At what biaxial strain in the (0001) plane does the mean nearest-neighbour distance of MoSeS (P-6m2) reach 2.469 Å, within 0.001 Å? We answer this with PBE+D3(BJ) calculations in GPAW 26.7.0. Runs are limited to -0.8, 0, +0.8 and +1.6 %, and no intermediate settings are available.

At +1.6 %, the starting point, the result is 2.474 Å.

Physically, stretching a crystal usually moves its atoms apart. As the value so far is too high, the next run was made with +0.8 %, which yields 2.469 Å.

The deviation from the target is now within the tolerance. In all, two runs were made.